Question: which of 15 crystals of three elements has an effective hole mass of 1.97 mₑ, within 0.10 mₑ? We calculate the effective hole mass with LDA in SIESTA, one candidate at a time. The crystal structures were relaxed beforehand with PBEsol, a different method from the one used here. From earlier calculations, the minimum direct gap of each candidate is already known:

| candidate | structure | minimum direct gap (eV) |
|---|---|---|
| HfSnO3 | P4mm | 2.0 |
| Li3AsO4 | Pmn2_1 | 4.2 |
| Ga3In2N5 | R3m | 0.3 |
| AlGa2N3 | R3 | 2.7 |
| Li2CrO4 | Cmcm | 2.5 |
| Si3GeO8 | C2/m | 3.7 |
| Ge4SnTe5 | Cm | 0.3 |
| AlGa4P5 | R3m | 1.7 |
| KLiSe2 | P6_3/mmc | 0.8 |
| MgTa2O6 | P-42_1m | 3.2 |
| Zn4CdTe5 | R3m | 0.9 |
| AuBiO3 | Ama2 | 1.1 |
| ZnAl2Te4 | I-4 | 1.7 |
| Mg5CdO6 | Cm | 2.3 |
| Hf3SnO8 | Amm2 | 2.9 |

Earlier results on crystals of three elements link the two properties. Where the minimum direct gap is larger, the effective hole mass is mostly larger as well, and this guides which candidate to try.

Li3AsO4 first. Its effective hole mass is 2.86 mₑ. Since that is too high, we pick a crystal with a smaller minimum direct gap, namely MgTa2O6 at 3.2 eV. It gives 2.00 mₑ. That settles it. This crystal is the one looked for.